### ScTaIn2As2 (F222): finding the biaxial strain in the (001) plane that gives the wanted mean nearest-neighbour distance

The question is at which biaxial strain in the (001) plane the mean nearest-neighbour distance of ScTaIn2As2 (F222) reaches 2.8718 Å, within 0.0009 Å. I answered it with calculations using SevenNet-l3i5 in SevenNet. As for the grid, it covers 0, +0.75, +1.5 and +2.25 % and nothing in between, since no other settings could be run.

The first run, at 0 %, gives 2.8783 Å. With the first run at the end of the range already too high, the search could only move one way. Running +1.5 % gave 2.8660 Å.

A straight line through the last two runs reaches the target at about +0.79 %. The nearest available setting is +0.75 %, which gives 2.8720 Å. With that, the target is met within tolerance and no further runs are needed.